BN (P6_3/mmc): band gap against biaxial strain in the (0001) plane

Runs in the unnamed code with HSE03 are used to find the biaxial strain in the (0001) plane at which the band gap of BN (P6_3/mmc) comes to 4.558 eV, to within 0.020 eV. Geometries come from an earlier relaxation with rVV10. The choice is restricted to 0, +1.2, +2.4 and +3.6 %.

First run at 0 %: the result is 4.652 eV.

The first run used the setting at one end of the range, and its value was too high. Only settings on one side remain, so +2.4 % is next. It gives 4.448 eV.

The last two runs, joined by a straight line, point to about +1.1 %. The run is made at +1.2 %, the nearest setting, and gives 4.550 eV.

That meets the target of 4.558 eV within the tolerance, so no further runs are needed.